The aim is to find the strain along [11-20] under uniaxial stress at which Sr2Au2AsP (P-6m2) attains a density of 8.21 g/cm³ (tolerance 0.01 g/cm³). Calculations with PBEsol+D3 in SIESTA 5.4.2 are used to answer this. The runs were restricted to -1.2, 0, +1.2 and +2.4 %, and no other settings can be evaluated.

The run at 0 % returns 8.17 g/cm³.

At this stage the result is too low. It is known that stretching a crystal usually lowers its density. The search therefore moves to -1.2 %, where the value is 8.21 g/cm³.

The target is thereby reached within the tolerance, which ends the search after a total of two runs.